Screening crystals that contain thorium by Debye temperature

The task is to find which of 10 crystals that contain thorium has a Debye temperature of 251 K, to within 10 K. We work through the candidates one by one. The calculations use MACE-MPA-0 in MACE. We already have the mean nearest-neighbour distance for each candidate from earlier calculations. Here they are.

| candidate | structure | mean nearest-neighbour distance (Å) |
|---|---|---|
| ThB2C | R-3m | 1.7881 |
| ThPd3 | P6_3/mmc | 2.8975 |
| Th2SbIO2 | P4mm | 2.6995 |
| ThCr2Ge2 | I4/mmm | 2.6227 |
| ThLuAl6 | P-6m2 | 2.8387 |
| ThSiO4 | I4_1/amd | 1.7790 |
| ThAu | Cmcm | 3.0669 |
| ThPbBr6 | P-31c | 2.8854 |
| Th3HfPd12 | P-3m1 | 2.8845 |
| ThNi2 | cubic Laves | 2.7495 |

The choice was guided by earlier results for crystals that contain thorium. In that group, those with a larger mean nearest-neighbour distance mostly have a lower Debye temperature. Our first candidate is ThLuAl6, with a calculated Debye temperature of 301 K. That value is too high. We move to a larger mean nearest-neighbour distance and take ThAu, whose mean nearest-neighbour distance is 3.0669 Å. The result is 121 K. Fitting a straight line to the last two results, we expect the target at a mean nearest-neighbour distance of about 2.9021 Å. The best match left is ThPd3, with 2.8975 Å. This gives 258 K. That matches the target of 251 K within the tolerance. The search ends with this crystal.